This search covers 12 films with (001) faces that contain cobalt. The goal is a density of states near the Fermi level of 1.263 states/eV per atom, within 0.040 states/eV per atom. Candidates are calculated one at a time with PBE in Quantum ESPRESSO.

We start from known values. The table shows the mean nearest-neighbour distance of each candidate, taken from earlier calculations.

| candidate | crystal structure | film | mean nearest-neighbour distance (Å) |
|---|---|---|---|
| Fe2Co(001) | Fmmm | 12.1 Å | 2.4349 |
| FeCo2Ni2Ru(001) | – | 12 Å, Ru at the surface | 2.4501 |
| FeCo2Ni2Mo(001) | – | 12 Å, Mo at the surface | 2.4481 |
| AlCo2Ru2(001) | – | 7 Å, Co at the surface | 2.5343 |
| CoPdSi2(001) | P2_1 | 9.3 Å | 2.3477 |
| Cr5Co2(001) | – | 10 Å, Co at the surface | 2.4191 |
| Mn3CoB4(001) | – | 8 Å, Co at the surface | 1.9184 |
| Co(001) | Fd-3m | 7.6 Å | 2.3424 |
| Co3NiSi4(001) | P2_1 | 8.9 Å | 2.3142 |
| FeCo(001) | Imma | 12.1 Å | 2.4292 |
| Co2Ru3(001) | – | 10 Å, Co at the surface | 2.5464 |
| CoNi3Si4(001) | P2_1/m | 7.7 Å | 2.2851 |

Earlier results for films with (001) faces that contain cobalt show a trend. Those with a larger mean nearest-neighbour distance mostly have a higher density of states near the Fermi level. We use this to choose the next candidate.

The first calculation is for FeCo2Ni2Mo(001). It gives 1.153 states/eV per atom. We are below the target. Next is AlCo2Ru2(001), with a larger mean nearest-neighbour distance of 2.5343 Å. Its result is 1.497 states/eV per atom. By a straight line through the last two results, we need a mean nearest-neighbour distance of about 2.4757 Å. FeCo2Ni2Ru(001) has 2.4501 Å, the nearest value left. Its result is 1.235 states/eV per atom. This is the crystal we were looking for. The search stops here.